The aim was to find the pressure for which the lattice parameter a of LaAl3Au (I4mm) equals 4.263 Å within 0.004 Å. All runs used LDA in Quantum ESPRESSO. Calculations are available only at the following settings: 0, 1.5, 3 and 6 GPa.

The first setting, 0 GPa, gives a value of 4.309 Å. Because pressure usually shortens the lattice parameters, a value that is too high indicates on which side the target lies. The next run was therefore made at 1.5 GPa and yielded 4.285 Å.

From a linear estimate based on the last two runs, the target should be reached near 2.9 GPa. The run at 3 GPa, the nearest available setting, gives 4.264 Å. With the target of 4.263 Å reproduced within the tolerance, the search is complete.